### Search among crystals that contain oxygen for a target density

Goal: find which of 10 crystals that contain oxygen has a density of 8.780 g/cm³, within 0.200 g/cm³. Candidates are calculated one at a time with PBEsol in VASP.

Known mean atomic masses of the candidates:

| candidate | structure | mean atomic mass (u) |
|---|---|---|
| Ge3SnO7 | C2 | 41 |
| VInO4 | Cmmm | 38 |
| Li2Mn3FeO8 | R3m | 26 |
| LaYAl2O6 | P2_1/c | 38 |
| MgTi2O5 | Cmcm | 25 |
| LaHfNO2 | I2_12_12_1 | 73 |
| InAs3Se2O4 | Amm2 | 56 |
| SnCO4 | Cc | 32 |
| Hf2GeSnO8 | Cm | 56 |
| CrBiO3 | P4mm | 62 |

Among crystals that contain oxygen, a higher mean atomic mass has mostly gone with a higher density in earlier results, and the choice follows this.

1. Run 1, VInO4: 5.653 g/cm³.
2. The result is below the target, so the next candidate has a higher mean atomic mass. CrBiO3, at 62 u, gives 8.699 g/cm³.

With the target, 8.780 g/cm³, met, this is the crystal sought. The search ends after two runs.